**How the strain along the line at right angles to a shortest lattice vector under uniaxial stress sets the minimum direct gap of ZrPtSe2S2 (single layer)**

Using VASP with TPSS, we search for the strain along the line at right angles to a shortest lattice vector under uniaxial stress at which the minimum direct gap of ZrPtSe2S2 (single layer) comes to 1.004 eV within 0.004 eV. The structures used here come from a prior relaxation with PBE. Runs can be carried out at 0, +0.75, +1.5 and +3 % but not in between or beyond these settings.

A first calculation at +1.5 % yields 0.958 eV. Since the result is too low and the direction is not yet known, a second run at +0.75 % is needed. It yields 0.980 eV. From a linear estimate based on the last two runs, the target lies at about −0.07 %. Running at 0 %, the nearest available setting, yields 1.002 eV. Since this lies within the tolerance, no further runs are needed.